# Finding a crystal with a target mean nearest-neighbour distance among crystals that contain titanium

To find a mean nearest-neighbour distance of 2.56 Å, within 0.02 Å, among 11 crystals that contain titanium, I ran PBEsol calculations in the unnamed code for one candidate after another. The mean atomic mass is already known for all candidates:

| candidate | structure | mean atomic mass (u) |
|---|---|---|
| TiVO4 | P2_12_12_1 | 27 |
| Hf2Ti4C3N3 | Cm | 52 |
| HfTiPC | P4/mmm | 67 |
| TiTaSi2Ge2 | F222 | 72 |
| Ti3Cr2N5 | C2/m | 32 |
| Ti2AlCu | P3m1 | 47 |
| ZrHfTiAlN | Pmma | 72 |
| Ti4C3 | Cmmm | 33 |
| Zr2HfTiO8 | Cmm2 | 45 |
| Hf2Ti2VN5 | Imm2 | 57 |
| Ti3SeS2 | Cm | 48 |

Among crystals that contain titanium, a higher mean atomic mass has generally gone together with a larger mean nearest-neighbour distance in earlier results. The selection here is guided accordingly.

The calculation for Zr2HfTiO8, the first candidate, gives 2.02 Å. That is too low, so the next candidate should have a higher mean atomic mass: TiTaSi2Ge2, at 72 u. It gave 2.57 Å. This crystal is therefore the one that was sought.